### Screening crystals that contain antimony by formation energy

The task: among 16 crystals that contain antimony, find one with a formation energy of -2.32 eV/atom, within 0.08 eV/atom. Each candidate is calculated in turn with PBE in GPAW.

For every candidate, the mean atomic mass is known in advance:

\begin{tabular}{lrr}
\hline
candidate & structure & mean atomic mass (u) \\
\hline
Al4InSb5 & Imm2 & 83.2 \\
TaPb2SbO6 & P4/mmm & 81.3 \\
Hf6FeSb2 & P-62m & 152.3 \\
Ga3InSb2As2 & Amm2 & 89.7 \\
Ba3CdSb2O9 & P-3m1 & 60.8 \\
AlIn4SbP4 & Cm & 73.2 \\
Sn4Bi3SbO14 & R-3m & 65.8 \\
Ge2BiSbTe4Se & Cm & 118.4 \\
Ga2In4Sb3As3 & Cm & 99.1 \\
CdPdPtSb & P3m1 & 133.9 \\
AlGa3SbAs3 & R3m & 72.8 \\
Ge2Sb2Se2S3 & Cm & 71.4 \\
Ba2VSbO6 & Pm & 54.3 \\
AlGaSbAs & Cm & 73.3 \\
ZrSbS2 & Pmm2 & 69.3 \\
LuSbO4 & P2\_12\_12 & 60.1 \\
\hline
\end{tabular}

We can use a trend here. Earlier results for crystals that contain antimony show that the formation energy is mostly higher where the mean atomic mass is higher. This points to the next candidate. Candidate one is CdPdPtSb. Its calculated formation energy is -0.33 eV/atom. Above target, so the search turns to a lower mean atomic mass. ZrSbS2 has 69.3 u and gives -0.76 eV/atom. Too high. We move to a lower mean atomic mass and pick LuSbO4 (60.1 u). The result is -2.27 eV/atom. This is within the tolerance. It is the crystal we were looking for.